**ZrS2 (CdI2 type): finding the right share of S replaced by Se for a target volume per atom**

What share of S replaced by Se puts the volume per atom of ZrS2 (CdI2 type) at 23.3 Å³? Within 0.1 Å³ is good enough. We try settings one by one with r2SCAN+D3(BJ) in the unnamed code. Runs are possible at 0, 16.7, 50, 83.3 and 100 %. That's the full list.

First run: 83.3 %. Result: 25.1 Å³.
That's too high. One run doesn't tell us which way to go. So we try 16.7 % next. It gives 23.3 Å³.
Target met. At 16.7 % the result is 23.3 Å³, after two runs in total.